Using PBEsol in VASP, we searched for the strain along [010] under uniaxial stress at which the volume per atom of Cr3WMo2N6 (Cm) came to 8.851 Å³, within 0.007 Å³. Because runs were possible at -3, -2, -1 and 0 % only, the search was restricted to this set of settings.

A first run was made at 0 %. It gave 8.946 Å³. At this point the value was too high. From physics, stretching a crystal usually gives it more volume. Following this, -1 % was run next and gave 8.899 Å³. A linear estimate from the last two runs put the target at about -2.0 %. The closest setting available was -2 %, and the run there gave 8.851 Å³. This was within the tolerance of the target, so the search ended.